**Looking through manganese-doped crystals that contain platinum for a given substitution energy**

The question is which of 8 manganese-doped crystals that contain platinum has a substitution energy of −0.370 eV, within 0.040 eV. The substitution energy is calculated for one candidate at a time with MACE-MPA-0 in MACE. Earlier calculations provide the change in volume per atom for all candidates, listed here.

```
candidate    crystal structure                      defect  change in volume (%)
FeNiPt2                 P4/mmm  Mn-doped, cell of 32 atoms                 0.316
Cu3Pt               Cu3Au type  Mn-doped, cell of 32 atoms                 0.525
PtTe                 NiAs type  Mn-doped, cell of 32 atoms                 0.170
Ni5Pt3Si8                   Pm  Mn-doped, cell of 32 atoms                 0.043
FePt3                   P4/mmm  Mn-doped, cell of 32 atoms                 0.273
TiPt3               Cu3Au type  Mn-doped, cell of 32 atoms                −0.269
Al3Cu2PtIr2               Cmm2  Mn-doped, cell of 32 atoms                −0.074
Ni3Pt2                    C2/m  Mn-doped, cell of 30 atoms                 0.582
```

For manganese-doped crystals that contain platinum, earlier results suggest that a larger change in volume per atom mostly goes with a lower substitution energy, and the choice of candidates follows this.

The calculation for Mn-doped PtTe, the first candidate, gives 0.152 eV.

Since the value is too high, a larger change in volume per atom is needed. Mn-doped Cu3Pt has 0.525 % and gives −0.345 eV.

With this, the crystal that meets the target of −0.370 eV is found, and the search ends.